The goal is to find, among 12 single layers that contain selenium, one with an electron affinity of 3.57 eV ± 0.06 eV. Each candidate is calculated with PBEsol in GPAW 26.7.0. Previous calculations provide the band gap of every candidate, as listed below.

\begin{tabular}{lr}
\hline
candidate & band gap (eV) \\
\hline
SrBiSe2F & 0.69 \\
Al4Ga2Se5S & 2.08 \\
HfSe3 & 0.17 \\
AlGaIn2Se4 & 1.53 \\
SnPHSe3 & 1.44 \\
Hf4SnSe10 & 0.25 \\
CdSe & 0.37 \\
HgBiSe2S & 0.69 \\
SrSbSe3 & 1.33 \\
Sc2TeSeS & 0.94 \\
KSbTeSe & 0.60 \\
PtSnTeSeS2 & 0.30 \\
\hline
\end{tabular}

The choice of candidate follows a trend seen in earlier results for single layers that contain selenium: a larger band gap mostly comes with a smaller electron affinity. The search begins with HgBiSe2S, whose electron affinity is 4.53 eV. Too high. The next candidate, AlGaIn2Se4, has a larger band gap of 1.53 eV and gives 3.60 eV. The search therefore ends here, with this crystal as the one sought.